### Setting the band gap of Al3Ga2InN6 (Cm) by strain along [001] under uniaxial stress

The aim is to find the strain along [001] under uniaxial stress at which Al3Ga2InN6 (Cm) has a band gap of 2.04 eV to within 0.01 eV, using PBEsol in Quantum ESPRESSO 7.5. The settings open to us are limited to -0.5, 0, +0.5 and +1 %.

Starting at 0 %, we obtain 2.00 eV.
This falls short of the target. To find the direction, a second run at +0.5 % was needed, and it gives 1.96 eV.
From the last two runs, a linear estimate gives roughly -0.50 %. The run at -0.5 %, the closest available, yields 2.04 eV.
This is close enough to 2.04 eV, and the search ends after three runs.